PBEsol calculations in the unnamed plane-wave code are used to find the pressure at which BaZrO3 (cubic perovskite) has a shortest interatomic distance of 2.096 Å, to within 0.002 Å. Calculations can be done at -2, -1, 0, 3, 7, 15, 30, 50 and 100 GPa only.

First run at 0 GPa: 2.090 Å. The last result is too low, and pressure usually brings the atoms closer together. The next run therefore uses -1 GPa and gives 2.095 Å. That lies close enough to the target of 2.096 Å, and the search stops here after two runs.